Controlling the formation energy of ZnCl2 (Pna2_1) by share of Zn replaced by Mg

The question is at which share of Zn replaced by Mg the formation energy of ZnCl2 (Pna2_1) reaches -1.48 eV/atom, within 0.03 eV/atom. Calculations with PBEsol in VASP answer it. Calculations are available only at 0, 25, 50, 75 and 100 %, so the answer must be chosen from these settings.

The first run, at 25 %, gives -1.32 eV/atom.
The result lies above the target, but one run cannot tell which way the setting should move. A run at 75 % gives -1.64 eV/atom.
A linear estimate places the target at about 50 %. At 50 %, the nearest available setting, the result is -1.48 eV/atom.
This agrees with the target of -1.48 eV/atom within the tolerance, so the search ends after three runs.